The aim of this search is to find the share of Al replaced by Pb at which the distance to the site's neighbours of Al4Sb3As (I-42m) reaches 2.9326 Å, within 0.0100 Å. Each run is a PBEsol calculation in VASP. The set of settings for which runs can be carried out is fixed to 0, 6.25, 12.5 and 25 %.

A first run is made at 0 %. It gives 2.6193 Å. The first run used the setting at one end of the available range, and its result was too low. Only settings on one side of it remain, so the next run uses 6.25 %, which gives 2.8941 Å. The direction was right, and the next run goes further along it, to 25 %. The result there is 2.9350 Å. This value matches 2.9326 Å within the tolerance, which ends the search. An interpolation between the runs puts the point of exactly 2.9326 Å at about 23.90 %.